**Searching films that contain nickel for a chosen density of states near the Fermi level**

Using vdW-DF-cx in SIESTA, we search 11 films that contain nickel for one with a density of states near the Fermi level of 0.58 states/eV per atom, allowing a deviation of 0.03 states/eV per atom. Candidates are calculated one at a time. We start from the mean nearest-neighbour distance of each candidate, which earlier calculations have already provided:

| candidate | crystal structure | film | mean nearest-neighbour distance (Å) |
|---|---|---|---|
| FeNiPt2(110) | – | 8 Å, Ni at the surface | 2.5442 |
| NiGe(010) | Pnma | 6.9 Å | 2.3449 |
| HfCoNiSi2(100) | I-4m2 | 3.7 Å | 2.2681 |
| NiSi2(111) | fluorite | 6.2 Å | 2.3320 |
| NiPt(110) | P4/mmm | 5.7 Å | 2.5726 |
| Co3Ni(110) | P4/mmm | 6.9 Å | 2.3940 |
| NiPtSi2(010) | – | 11 Å, Si at the surface | 2.3476 |
| MnNi(110) | CsCl type | 4.1 Å | 2.4149 |
| AlNi2Pt2Si3(010) | – | 11 Å, Al at the surface | 2.3589 |
| Al4Ni3(001) | C2/m | 4.5 Å | 2.4100 |
| Ni2Pt2Si3Ge(010) | – | 11 Å, Ge at the surface | 2.3746 |

Earlier results for films that contain nickel show that those with a larger mean nearest-neighbour distance mostly have a higher density of states near the Fermi level. We use this to guide the choice of the next candidate.

The first candidate is Ni2Pt2Si3Ge(010), with a density of states near the Fermi level of 0.39 states/eV per atom. The value lies below the target. We therefore choose a crystal with a larger mean nearest-neighbour distance, namely MnNi(110) (2.4149 Å), which gives 0.65 states/eV per atom. The linear estimate from the last two results is a mean nearest-neighbour distance of about 2.4040 Å. The closest remaining candidate is Al4Ni3(001), with 2.4100 Å, and it yields 0.57 states/eV per atom. That is close enough to 0.58 states/eV per atom, and the search among the crystals is complete.